## Pressure as a control parameter for the mean nearest-neighbour distance of TiAl2Bi3O9 (P4/mmm)

For TiAl2Bi3O9 (P4/mmm), the pressure required to bring the mean nearest-neighbour distance to 2.014 Å, within 0.002 Å, was established by a series of PBEsol calculations with VASP 6.6.1. Runs can be performed only at the settings 0, 4, 8 and 12 GPa, and no intermediate values are accessible.

The first calculation, performed at 0 GPa, yielded 2.040 Å. The value obtained so far was too high. Since pressure usually brings the atoms closer together, the search moved to 8 GPa, which gave 2.015 Å. Agreement within the tolerance was thereby reached after two runs, and the search was ended.